**A wanted longitudinal speed of sound for Si3Sn (Fmm2) by adjusting the share of Sn replaced by Ge**

The question is which share of Sn replaced by Ge gives Si3Sn (Fmm2) a longitudinal speed of sound of 5.718 km/s, with a tolerance of 0.050 km/s. PET-MAD-S 1.6 calculations in UPET 0.3.1 settle it. The choice is limited to 0, 33.3, 66.7 and 100 %, since calculations are possible at these settings and at no others.

At 33.3 %, the first calculation gives 6.014 km/s. That is too high, and one run does not show which way to go, so a second run follows at 100 %. It gives 6.723 km/s.

By a straight line through the last two runs, the target lies at about 5 %. Taking the nearest setting, 0 %, the result is 5.746 km/s. That result is within the tolerance, and the search stops after three runs.